CoRu3Si4 (Pm): the transverse strain as a function of the strain along [100] under uniaxial stress

For CoRu3Si4 (Pm), the transverse strain is to be brought to -0.29 %, within 0.07 %, by varying the strain along [100] under uniaxial stress. Calculations with CHGNet 0.3.0 in the chgnet package supply the values. Only the settings -1.5, -0.75, +0.75 and +1.5 % can be computed.

A first calculation at -0.75 % yields 0.34 %.
The current result is too high, and a crystal that is stretched in one direction usually shrinks across it. This points to +0.75 % as the next setting. The run there gives -0.33 %.
This meets the tolerance. The search is complete.
By interpolation between the runs, the value of exactly -0.29 % falls at about +0.660 %.